**Looking through crystals that contain silicon for a given Drude plasma energy**

Here 15 crystals that contain silicon are checked one at a time for a Drude plasma energy of 3.633 eV, to within 0.100 eV, using PBEsol in VASP.

We have the Fermi velocity for all candidates from earlier calculations. They are listed here.

| candidate | structure | mean Fermi velocity (×10⁵ m/s) |
|---|---|---|
| TaNbSi | P3m1 | 5.16 |
| BaAlSi | P-6m2 | 4.14 |
| TaNiSi | half-Heusler | 3.88 |
| NiSi2 | fluorite | 6.71 |
| CoSi2 | fluorite | 7.57 |
| HfNbSi2 | P4/mmm | 4.00 |
| Si3Sn | I4/mmm | 13.44 |
| ZrSi | Cmcm | 4.91 |
| IrMoSi | half-Heusler | 3.85 |
| TiVSi2 | R-3m | 2.80 |
| CaSi2 | CdI2 type | 6.48 |
| LaSi2 | I4/mmm | 6.45 |
| NbRuSi | half-Heusler | 3.21 |
| WMoSiGe | P3m1 | 4.20 |
| SrAlSi | P-6m2 | 5.80 |

Among crystals that contain silicon, a higher Fermi velocity has mostly gone with a higher Drude plasma energy in earlier results. That guides the choice here. Candidate one is NiSi2, which gives 5.553 eV. The result is too high. We move to ZrSi, whose Fermi velocity is lower at 4.91 ×10⁵ m/s, and get 3.635 eV. Found it after two runs. The search ends.